The goal is a mean nearest-neighbour distance of 2.0686 Å for Ag2Ge2O3 (R-3m), within 0.0020 Å. We look for the pressure that gives it. The runs use PBEsol in VASP 6.6.1. There are runs at 0, 1.5, 3, 4.5 and 6 GPa. Those are the only settings we can use.

First try: 0 GPa. That gives 2.0842 Å. Right now we are too high. From physics, pressure usually brings the atoms closer together. So the next run should use 3 GPa. That run gives 2.0677 Å.

That result falls inside the tolerance. The search ends here, with two runs in total. If we interpolate between the runs, we get about 2.84 GPa for exactly 2.0686 Å.